**Searching crystals of space group P3m1 for a given minimum direct gap**

Consider 13 crystals of space group P3m1. Using r2SCAN in GPAW 26.7.0, we calculate the minimum direct gap candidate by candidate until one reaches 1.554 eV within 0.050 eV.

The formation energy of every candidate is already known from earlier calculations, and the values are collected in the following table.

| candidate | formation energy (eV/atom) |
|---|---|
| Ga5InAs6 | −0.430 |
| Cd4TeSe3 | −0.694 |
| CaZn2CdO4 | −1.781 |
| Ca2Mg4Bi3P | −0.768 |
| MgZn8CdSe10 | −0.888 |
| Zr2HfPb3Se9 | −1.034 |
| Mg3HgTe2S2 | −1.044 |
| LuCdCuAs2 | −0.701 |
| CaZn2O3 | −1.978 |
| Zn2BeS3 | −1.045 |
| ZrSi2C3 | −0.132 |
| Zn2HgTe3 | −0.436 |
| ScAlBiN3 | −0.668 |

For crystals of space group P3m1, earlier results indicate that formation energy and minimum direct gap mostly run against each other. A higher formation energy tends to mean a smaller value of minimum direct gap, and we let this steer the search.

The first candidate is Cd4TeSe3, and its minimum direct gap comes out as 0.548 eV. The value lies below the target, so the next candidate should have a lower formation energy. We take Zn2BeS3, with −1.045 eV/atom, and obtain 3.398 eV. A linear estimate from the last two points places the target at a formation energy of roughly −0.818 eV/atom. We therefore take Ca2Mg4Bi3P (−0.768 eV/atom), the nearest of those left, and obtain 1.070 eV. The straight line through the two latest results meets the target at a formation energy of about −0.826 eV/atom. Among the remaining crystals MgZn8CdSe10, with −0.888 eV/atom, is closest, and its result is 1.541 eV. This is the crystal we were looking for, and it took four runs to find it.